## Finding the biaxial strain in the (0001) plane that gives Si3N4 (P31c) a target band gap

For Si3N4 (P31c), I want the biaxial strain in the (0001) plane that puts the band gap at 5.49 eV, within 0.05 eV. The runs use GFN1-xTB in tblite 0.8.0. The crystal structures had been relaxed with PBE before these calculations. I could only run the calculations at -3, -1.5, 0, +1.5 and +3 %.

My first run is at 0 % and yields 5.10 eV. As the value is too low and one run leaves the direction open, my second run is at +1.5 %, with 4.82 eV.

Drawing a straight line through the last two results, I expect the target at about −2.1 %. At −1.5 %, the nearest setting, I get 5.38 eV. I move further in the same direction to −3 %, since the last step was not enough. This gives 5.63 eV. No setting meets the tolerance. The target of 5.49 eV lies between the results for −3 % and −1.5 %, which are neighbours, but neither is close enough. The closest is −1.5 % with 5.38 eV, and a straight line between the two results reaches the target at about −2.2 %.

I collect the runs from this section in the following table, in chronological order.

\begin{tabular}{lr}
\hline
strain (\%) & band gap (eV) \\
\hline
0 & 5.10 \\
1.5 & 4.82 \\
-1.5 & 5.38 \\
-3 & 5.63 \\
\hline
\end{tabular}